At which pressure does the band gap of Al3B5N8 (Imm2) reach 2.22 eV, within 0.01 eV? Calculations with rev-vdW-DF2 in Quantum ESPRESSO answer this. Runs can only be done at 0, 1.5, 3 and 4.5 GPa. Nothing in between is available.

The search begins at 3 GPa, with a result of 2.29 eV. With the value too high and no trend from one run, the next calculation at 4.5 GPa gives 2.22 eV. That is close enough to the target of 2.22 eV, so the search stops here after two runs.